# Pressure required for a target change in volume per atom in Ba2SrO3 (Cmcm)

At which pressure does the change in volume per atom of Ba2SrO3 (Cmcm) come to -6.484 %, within 0.200 %? Calculations with HSE06 in the unnamed plane-wave code are used to answer this. Only the following settings can be computed: 1.5, 3, 4.5 and 6 GPa.

The first run, at 1.5 GPa, gives -1.869 %. The first run used the setting at one end of the range. Its value was too high. Only settings on one side are left, so 3 GPa is next. It gives -3.566 %. The last two runs define a straight line that meets the target at about 5.6 GPa. Running at the nearest available setting, 6 GPa, gives -6.554 %. This run is within the tolerance. No further settings are tried.